For GaAs (wurtzite), we look for the thickness of a film with (10-10) faces that brings the minimum direct gap to 0.85 eV, allowing a deviation of 0.05 eV, and we do so by running LDA calculations in VASP 6.6.1. Here the choice is limited: a run can be performed at 3.4, 6.9, 10.3 and 13.7 Å, and at no other setting.

Starting at 6.9 Å, we obtain 1.12 eV. We are above the target and need a second point to see which way to go. At 13.7 Å the calculation gives 0.84 eV. Since this is within the tolerance of the target, the search ends at this point.